The question is at which strain along [001] under uniaxial stress the Fermi velocity of ZrTaCN (P4/mmm) reaches 8.97 ×10⁵ m/s, within 0.02 ×10⁵ m/s. Calculations with PBEsol in CP2K 2026.2 answer it. Calculations can be performed at -0.8, 0, +0.8 and +1.6 % and at no other setting.

The search starts at 0 %. The result is 9.08 ×10⁵ m/s. The result lies above the target. The direction of change is not yet known. A second run follows at +0.8 %. It gives 8.97 ×10⁵ m/s. The condition is fulfilled. No further runs are needed.